## Target mean nearest-neighbour distance in crystals that contain hafnium: a candidate search

Among 12 crystals that contain hafnium, one with a mean nearest-neighbour distance of 1.9017 Å (within 0.0200 Å) is sought. Candidates are calculated one after the other with PBEsol in Quantum ESPRESSO. Already known for each candidate is the mean atomic mass, as listed here:

```
candidate	structure	mean atomic mass (u)
Hf3Fe6Sn2C	P-3m1	93.33
HfTi2NbSi8	Amm2	49.32
Sr2HfPbO6	Fm-3m	65.69
HfNbN2	Cm	74.85
ZrHf3O8	P-42m	62.89
Zr2HfGeO8	Pm	46.80
ZrHf4N5	I4/m	87.52
HfTiO4	Pc	48.39
CaHfO2F2	R3m	48.09
HfTaAlC	P-3m1	99.61
SrHf3O6	P4/mmm	71.91
ZrHf2NbO8	P-4m2	55.76
```

For crystals that contain hafnium, earlier results show that a higher mean atomic mass mostly goes with a larger mean nearest-neighbour distance. This was used to guide the choice. A first calculation for SrHf3O6 yields 2.1863 Å. The value is too high. A candidate with a lower mean atomic mass, Zr2HfGeO8 at 46.80 u, was calculated next and yields 1.9084 Å. The result lies within tolerance, so this is the crystal being searched for.